The task is to find which of 10 films with (110) faces has an electron affinity of 3.0 eV, within 0.2 eV. The electron affinity is calculated for one candidate at a time, with r2SCAN+D3(BJ) in VASP 6.6.1. Before these calculations, the structures had been relaxed with r2SCAN.

Each candidate already has a calculated band gap. The values are as follows.

| candidate | crystal structure | film | band gap (eV) |
|---|---|---|---|
| Na3BrCl2(110) | I4/mmm | 5.7 Å | 5.7 |
| Na3Sb(110) | Fm-3m | 10.7 Å | 0.7 |
| CsKF2(110) | P4/mmm | 5.7 Å | 5.1 |
| AlAs(110) | zinc blende | 14.1 Å | 1.2 |
| BaO2(110) | I4/mmm | 16.0 Å | 2.7 |
| SnSeS(110) | Imma | 10.6 Å | 0.9 |
| NaH(110) | rock salt | 8.5 Å | 3.2 |
| CsTlICl(110) | P4mm | 10.3 Å | 3.3 |
| CuCl(110) | zinc blende | 3.8 Å | 1.8 |
| InAs(110) | zinc blende | 8.6 Å | 1.2 |

Earlier results cover films with (110) faces. In them, a smaller electron affinity usually accompanies a larger band gap. That trend guides which candidate comes next.

The first candidate is AlAs(110). Its electron affinity comes out at 4.4 eV.

The result is above the target. So a crystal with a larger band gap comes next: NaH(110), at 3.2 eV. It yields 1.0 eV.

Linear estimate: the target lies at a band gap of about 2.0 eV. Among those left, CuCl(110) is closest, with 1.8 eV. It gives 3.0 eV.

This is the crystal sought. The search is complete.